VNiAs2 (Pmn2_1): strain along [100] under uniaxial stress required for a given density of states near the Fermi level

We seek the strain along [100] under uniaxial stress that brings the density of states near the Fermi level of VNiAs2 (Pmn2_1) to 0.70 states/eV per atom, within 0.01 states/eV per atom, using PBEsol calculations in GPAW 26.7.0. Restriction: the setting is limited to -1.6, -0.8, 0, +0.8 and +1.6 %.

First result, at 0 %, is 0.67 states/eV per atom. The result falls short of the target. To find the direction, a second run is made at +1.6 %, giving 0.63 states/eV per atom. Away from the target, so the direction is reversed. Run at -0.8 %: 0.70 states/eV per atom. That meets the target of 0.70 states/eV per atom within the tolerance, so no further run is needed.